To find the share of Hf replaced by Ti that brings the density of states near the Fermi level of Hf8C5 (R-3m) to 0.462 states/eV per atom (within 0.005 states/eV per atom), I ran a series of r2SCAN calculations in VASP. The only settings I can do runs at are 0, 12.5, 50, 75 and 100 %.

I started at 12.5 % and got 0.392 states/eV per atom. The value is below the target, and with a single point I can't tell the direction, so I tried 0 % next, which gives 0.378 states/eV per atom.

A straight line through the last two runs reaches the target at about 75 %. The nearest setting I can use is 75 %, which gives 0.459 states/eV per atom. Since this is within the tolerance, I ended the search here.